## Reaching a target volume per atom in GaAgO2 (R-3m) through the biaxial strain in the (0001) plane

Runs with r2SCAN in VASP were used to locate the biaxial strain in the (0001) plane at which the volume per atom of GaAgO2 (R-3m) equals 12.02 Å³ to within 0.02 Å³. The set of possible settings is fixed: 0, +0.75, +1.5 and +2.25 %.

Starting at +1.5 %, the result is 12.33 Å³.

So far the value is too high. The next setting follows from the fact that stretching a crystal usually gives it more volume, which points to 0 %. Its result is 12.03 Å³.

That is within the tolerance, so the search stops here.